## Search for a target change in volume per atom among point defects in crystals that contain oxygen

Calculations with SevenNet-l3i5 in SevenNet 0.13.0, made for one candidate at a time, are used to identify which of 13 point defects in crystals that contain oxygen has a change in volume per atom of -1.83 %, within 0.20 %. Values of the distance to the site's neighbours, taken from earlier calculations, are shown for every candidate in the table.

| candidate | crystal structure | defect | mean distance to neighbours (Å) |
|---|---|---|---|
| SiO2 | P6_322 | Br-doped, cell of 36 atoms | 2.3999 |
| SiGe3O8 | R-3 | Sb-doped, cell of 24 atoms | 2.0376 |
| SnSe2O6 | Pa-3 | Al-doped, cell of 36 atoms | 1.9165 |
| LaCuSeO | P4/nmm | Pb-doped, cell of 32 atoms | 2.4664 |
| Sr2HfSnO6 | C2/m | Al-doped, cell of 40 atoms | 1.9906 |
| AlAgSb4O12 | P2/m | 12.5% Sn | 2.0933 |
| LaCuSO | P4/nmm | Br-doped, cell of 32 atoms | 3.0234 |
| SiGeSn2O8 | Cmmm | Sb-doped, cell of 24 atoms | 2.0654 |
| MgZnCdO3 | P-3m1 | 12.5% Ga | 2.0786 |
| Mg4ZnO5 | R-3m | N-doped, cell of 40 atoms | 2.1056 |
| Li2Cr3TeO8 | R-3m | Mn-doped, cell of 28 atoms | 2.1799 |
| PbAs2O6 | P-31m | Sn-doped, cell of 27 atoms | 2.0820 |
| MgZn3O4 | Pm | 25% N | 2.0201 |

For point defects in crystals that contain oxygen, earlier results indicate that the change in volume per atom is mostly larger where the distance to the site's neighbours is larger. This trend guides the choice.

The first candidate is MgZnCdO3 with 12.5% Ga, with a calculated change in volume per atom of -0.92 %.

Since the result exceeds the target, the next candidate is Al-doped Sr2HfSnO6, with a smaller distance to the site's neighbours of 1.9906 Å. Its result is -1.93 %.

In total two runs were needed to find the crystal that was looked for.